The task is to find the strain along [0001] under uniaxial stress that puts the mean nearest-neighbour distance of Zr4WC5 (R-3m) at 2.305 Å, with a tolerance of 0.001 Å. We calculate with MACE-MPA-0, using MACE 0.3.16. The available settings are -3, -1.5, 0, +1.5 and +3 %. There are no runs at any other setting.

At 0 %, the result is 2.302 Å. The value so far is too low. Since stretching a crystal usually moves its atoms apart, the next setting to try is +1.5 %, on the side that this points to. It gives 2.305 Å. That is within the tolerance, so the search stops here.